You wanted to know what share of Zn replaced by Cd brings the lattice parameter c of MgZn3O4 (Amm2) to 7.84 Å, give or take 0.02 Å. I ran PBEsol calculations in VASP to find out. Bear in mind that the only settings available for runs are 0, 33.3, 66.7 and 100 %.

A first calculation at 100 % came out at 8.30 Å. The first run used a setting at one end of the range, and its result was too high. That leaves only the settings on one side, so I tried 66.7 % next, which gave 7.91 Å.

That was the right direction but not far enough. Continuing to 33.3 % gave 7.85 Å. So 33.3 % does the job, giving 7.85 Å against the target of 7.84 Å, and it took three runs.